Which of 10 crystals of space group R32 had a c-axis phonon-limited resistivity at 300 K of 11.05 μΩ cm, to within 0.50 μΩ cm, was determined by calculating one candidate at a time with PBEsol in the unnamed plane-wave code.

Values of the Drude plasma energy, taken from earlier calculations, were available for all candidates and are listed below.

| candidate | Drude plasma energy (eV) |
|---|---|
| PtRu5 | 5.9 |
| InAu5 | 7.5 |
| Al5Mo | 4.1 |
| VW2N3 | 6.3 |
| InCu5 | 7.9 |
| InPd5 | 4.7 |
| IrRu5 | 8.0 |
| Al5W | 4.3 |
| RhRu5 | 7.2 |
| InAg5 | 7.4 |

Earlier results for crystals of space group R32 had shown that those with a higher Drude plasma energy mostly had a lower c-axis phonon-limited resistivity at 300 K. This guided the choice of candidates. The search started with InCu5, for which the result was 3.85 μΩ cm. The result fell short of the target, and PtRu5, whose Drude plasma energy was 5.9 eV, was chosen for its lower Drude plasma energy. It gave 10.50 μΩ cm. A result that low called for a lower Drude plasma energy. The next candidate, Al5W, with a Drude plasma energy of 4.3 eV, gave 17.56 μΩ cm. This was too high, so a crystal with a higher Drude plasma energy came next: InPd5, with 4.7 eV. It gave 13.35 μΩ cm. The search was stopped at this point. Judged by the results and by the rule behind the search, the crystal sought should have had a Drude plasma energy from 4.7 eV to 5.9 eV. None of the untried candidates lay within these bounds. The closest value recorded, 10.50 μΩ cm, belonged to PtRu5.